### A screen of crystals of two elements by reflectance at 589 nm

Which of 14 crystals of two elements has a reflectance at 589 nm of 6 %, within 1 %? The reflectance at 589 nm is calculated for one candidate at a time. The calculations use HSE06 in VASP.

The table below shows the minimum direct gap for each candidate. These values come from earlier calculations.

| candidate | minimum direct gap (eV) |
|---|---|
| Mg2C3 (Pnnm) | 3.55 |
| GaN (zinc blende) | 3.06 |
| KO (P4_2/mnm) | 3.19 |
| MgO (rock salt) | 6.56 |
| In2S3 (Cc) | 2.73 |
| SiC (P3m1) | 3.90 |
| LiO (P4_2/mnm) | 5.91 |
| NaO (P4_2/mnm) | 4.01 |
| Ta2O5 (C2/m) | 4.89 |
| SiC (zinc blende) | 5.77 |
| FeSi (P2_13) | 1.53 |
| BeO (P4_2/mnm) | 9.25 |
| BeS (P4_2/mnm) | 4.94 |
| GaAs (wurtzite) | 1.34 |

Earlier results for crystals of two elements show a trend. Those with a larger minimum direct gap mostly have a lower reflectance at 589 nm. This guides the choice.

Start with Ta2O5. The calculation gives 9 %. The result is above the target. A crystal with a larger minimum direct gap is needed. SiC (zinc blende) has a minimum direct gap of 5.77 eV, and it gives 18 %. The result for SiC (zinc blende) moved away from the target. This goes against the rule of thumb. So the minimum direct gap is not all that counts. The search goes on. Since the value is too high, the next candidate should have a larger minimum direct gap. We take BeO, with 9.25 eV, which gives 6 %. The search ends here. This crystal is the one sought.